**Finding a target Debye temperature among crystals that contain zinc**

Goal: pick, from 8 crystals that contain zinc, a crystal with a Debye temperature of 283.5 K within 6.0 K. The Debye temperature comes from MACE-MPA-0 runs in MACE 0.3.16, one candidate at a time. The mean atomic mass is known beforehand for each candidate:

<table>
<tr><th>candidate</th><th>structure</th><th>mean atomic mass (u)</th></tr>
<tr><td>Zn4AsPH2O10</td><td>P1</td><td>29.41</td></tr>
<tr><td>ZnCuPb2O6</td><td>R3</td><td>63.93</td></tr>
<tr><td>Mg2Zn2CdSe5</td><td>R3m</td><td>68.66</td></tr>
<tr><td>Zn4Si3GeN8</td><td>P1</td><td>33.15</td></tr>
<tr><td>Mg2Zn2Te3Se</td><td>R3m</td><td>80.14</td></tr>
<tr><td>ZnS</td><td>wurtzite</td><td>48.72</td></tr>
<tr><td>Zn3TeSeS</td><td>P3m1</td><td>72.46</td></tr>
<tr><td>MgZn4S5</td><td>Imm2</td><td>44.61</td></tr>
</table>

The choice draws on earlier results for crystals that contain zinc: where the mean atomic mass is higher, the Debye temperature is mostly lower. First, ZnS yields 339.2 K. The result exceeds the target. We move to a higher mean atomic mass and take ZnCuPb2O6 (63.93 u), which yields 282.7 K. The result lies within the tolerance, so this is the crystal we look for, found after two runs.